Using GPAW 26.7.0 and PBE, we search for the biaxial strain in its plane at which VS2 (single layer) reaches a minimum optical phonon frequency of 192.5 cm⁻¹ within 0.8 cm⁻¹. Calculations are available only at the following settings: 0, +1, +2 and +3 %.

Starting at 0 %, the calculation yields 197.7 cm⁻¹. Here the first result is too high, and it came from an extreme setting. That leaves settings on one side only. Taking +1 % next, we obtain 192.9 cm⁻¹. With this result inside the tolerance, the search ends after two runs.